Problem: find the share of Se replaced by Te at which the lattice parameter a of CdHgSeS (P3m1) reaches 4.3521 Å within 0.0070 Å. The lattice parameter a is calculated with PBE in the unnamed plane-wave code. Runs can be performed at 0, 33.3, 66.7 and 100 %, and at no other setting.

The search begins at 0 %, where the value obtained is 4.3069 Å. An extreme setting was used first and gave a value below the target. The search is thus confined to the settings on the opposite side, of which 33.3 % is taken next. It yields 4.3504 Å. With this result the target of 4.3521 Å is reached within the tolerance, and the search stops.